**Matching a set electron affinity among films with (11-20) faces**

Using PW91 in GPAW, candidates from 12 films with (11-20) faces are calculated one after another until one has an electron affinity of 4.8 eV, within 0.1 eV. Before these calculations, each structure was relaxed with PBEsol. The table lists the band gap of every candidate, taken from earlier calculations.

```
candidate          crystal structure    film  band gap (eV)
InAlSb2(11-20)                   R3m   9.0 Å          0.790
ScGaN2(11-20)                   P3m1   6.7 Å          2.025
AlGaInSb3(11-20)                P3m1   8.9 Å          0.740
ZnCdHgSe3(11-20)                P3m1   6.3 Å          1.299
Zn2TeSe(11-20)                  P3m1   6.2 Å          2.221
Li2HCl(11-20)                   R-3m  15.0 Å          3.735
GaInSbP(11-20)                   R3m   4.2 Å          1.569
MgTiNi2Bi2(11-20)                R3m   4.3 Å          0.286
BaCaF4(11-20)                   R-3m   8.3 Å          5.509
InN(11-20)                  wurtzite   7.1 Å          0.605
Al2AsP(11-20)                    R3m  13.8 Å          0.915
GaIn2As2P(11-20)                P3m1   8.3 Å          1.106
```

Among films with (11-20) faces, a larger band gap has mostly gone with a smaller electron affinity in earlier results, and the choice follows this. The search starts with ZnCdHgSe3(11-20), which gives 4.3 eV. Too low, so next is InN(11-20), with its smaller band gap (0.605 eV). It comes out at 4.8 eV. With this result the search is complete: this crystal meets 4.8 eV.